Sought: the share of Se replaced by Te at which Cd4SeS3 (P3m1) has a lattice parameter a of 4.217 Å, within 0.005 Å. Calculations with r2SCAN in VASP. Only the settings 0, 33.3, 66.7 and 100 % are available for runs.

Starting at 0 %, the result is 4.207 Å.

Since the first run, at an extreme setting, fell short, the remaining candidates all lie on one side. 66.7 % gives 4.254 Å.

Since the target falls between the runs at 0 % and 66.7 %, 33.3 % is next. It gives 4.231 Å.

Between 0 % and 33.3 % the result passes 4.217 Å, but neither setting is close enough. Best available: 0 %, 4.207 Å. Estimated crossing by linear interpolation: about 14 %.